# Searching crystals of four elements for a given effective electron mass

The task in this entry is to find, among 8 crystals of four elements, one whose effective electron mass is 0.70 mₑ within 0.06 mₑ. Each candidate is calculated separately with PBE in the unnamed code.

For each candidate, the table gives its minimum direct gap from earlier calculations.

```
candidate	structure	minimum direct gap (eV)
Li2TaAsO6	R3	3.174
ZrAg2PbTe4	Cmm2	1.153
Ba4HgSnS6	P-3m1	1.145
KLaSn2O6	P4/mmm	1.712
KLaZr2O6	Pmm2	3.572
Ca2NbBiO6	Amm2	3.243
GaAuGeSe4	I-4	0.560
Y2ScAlO6	R3	4.482
```

Earlier results for crystals of four elements show that those with a larger minimum direct gap mostly have a larger effective electron mass, and I use this to guide the choice.

The first candidate is ZrAg2PbTe4, and its effective electron mass comes out as 1.61 mₑ. Too high. I therefore pick GaAuGeSe4, whose minimum direct gap is smaller at 0.560 eV, and obtain 0.09 mₑ. The linear estimate through the last two points is a minimum direct gap of 0.798 eV. The nearest candidate still open is Ba4HgSnS6, with 1.145 eV. The result is 0.74 mₑ. With this result the crystal matches the target, and I stop.